The aim is to find which of 11 crystals that contain ruthenium has a degree of spin polarisation near the Fermi level of 43.2 %, within 2.0 %. The degree of spin polarisation near the Fermi level is calculated for one candidate at a time with revPBE in FLEUR. All structures used here had first been relaxed with PBE. Each candidate's mean atomic mass is known in advance and is given in the following table.

\begin{tabular}{lrr}
\hline
candidate & structure & mean atomic mass (u) \\
\hline
MnCo2RuPb2 & P-3m1 & 114.7 \\
CoRuH3 & Cmcm & 32.6 \\
Co5Ru3 & P-6m2 & 74.7 \\
Al4CoNi2Ru & R-3m & 48.2 \\
MnCo2RuGe2 & P-3m1 & 69.9 \\
Sr2RuSnO6 & C2/m & 49.1 \\
Co5Ru & P2/m & 66.0 \\
CoRu7 & Pmmm & 95.8 \\
CoNi2Ru & F-43m & 69.3 \\
MnAlRu6 & P4/mmm & 86.0 \\
IrRu & CsCl type & 146.6 \\
\hline
\end{tabular}

The choice was guided by earlier results for crystals that contain ruthenium, among which those with a higher mean atomic mass mostly have a lower degree of spin polarisation near the Fermi level.

The first calculation, for MnCo2RuGe2, gives 68.8 %. Since the value is too high, the next candidate is CoRu7, with a higher mean atomic mass of 95.8 u. Its result is 6.6 %. From a straight line through the last two results, the target should lie at a mean atomic mass of about 80.6 u. MnAlRu6, at 86.0 u, is the nearest of those left and gives 6.9 %. Too low, so a crystal with a lower mean atomic mass is tried: Co5Ru3, at 74.7 u, which gives 44.5 %. This crystal meets the target within the tolerance, which ended the search after four runs.